Which share of Zn replaced by Be gives ZnTe (zinc blende) a volume per atom of 23.33 Å³, to within 0.30 Å³? PBEsol runs in the unnamed plane-wave code settle this. Only the settings 0, 25, 50, 75 and 100 % are available for runs.

First run: 0 %, giving 27.90 Å³.

Since the first run sat at one end of the range and came out too high, only the settings on the opposite side are left. 50 % is next and gives 24.87 Å³.

The last two runs give a linear estimate of about 75 %. At 75 %, the nearest available setting, the result is 23.44 Å³.

This matches the target of 23.33 Å³ within the tolerance, so the search ends after three runs.